The question addressed is which strain along [100] under uniaxial stress gives Li5AgSO2 (P4/mmm) a minimum direct gap of 2.542 eV to within 0.006 eV. The answer comes from a series of PBEsol calculations in Quantum ESPRESSO 7.5. Runs are possible only at the following settings: -1.5, -0.75, 0, +0.75 and +1.5 %.

The first run, at 0 %, gives 2.559 eV.

As the result is too high and the direction of change is not yet known, the workflow tries -0.75 % next and obtains 2.574 eV.

From the last two points, a linear estimate places the target at roughly +0.85 %. The run at +0.75 %, the closest setting on offer, returns 2.528 eV.

Between 0 % and +0.75 %, two neighbouring settings, the result crosses the target of 2.542 eV, although neither run lands within the tolerance. The workflow reports +0.75 % as the closest, with 2.528 eV, and notes that interpolating linearly between the two results gives about +0.41 %.